### Which of the crystals of space group R3m has the Young's modulus we want

Among 11 crystals of space group R3m, which one has a Young's modulus of 113 GPa, within 7 GPa? We calculate the Young's modulus one candidate at a time with SevenNet-l3i5 in SevenNet. To start with, this is the mean nearest-neighbour distance of each candidate from earlier calculations:

| candidate | mean nearest-neighbour distance (Å) |
|---|---|
| SiC | 1.895 |
| TiCrCoNiSb2 | 2.521 |
| AlNiCuIr | 2.470 |
| Ga5AsP4 | 2.389 |
| Al4GaAs5 | 2.484 |
| In7As3P4 | 2.601 |
| TiNbPb2O6 | 2.117 |
| Lu2YAlN4 | 2.301 |
| Cs2HfI3Br3 | 3.038 |
| Nb2Co9Mo | 2.478 |
| CaZnO2 | 2.058 |

What guides the choice is a trend in earlier results for crystals of space group R3m: where the mean nearest-neighbour distance is larger, the Young's modulus is mostly lower.

Beginning with Cs2HfI3Br3, we get a Young's modulus of 8 GPa. The value is too low. The next choice is therefore In7As3P4, which has a smaller mean nearest-neighbour distance of 2.601 Å, and its result is 70 GPa. Following a straight line through the last two results lands at a mean nearest-neighbour distance near 2.298 Å. Lu2YAlN4, at 2.301 Å, is the nearest remaining match, and it gives 233 GPa. The linear estimate from the last two results is a mean nearest-neighbour distance of about 2.522 Å. Of those left, TiCrCoNiSb2 is nearest, with 2.521 Å, and it comes out at 117 GPa. With that result, close to 113 GPa, this crystal is the one the search was looking for.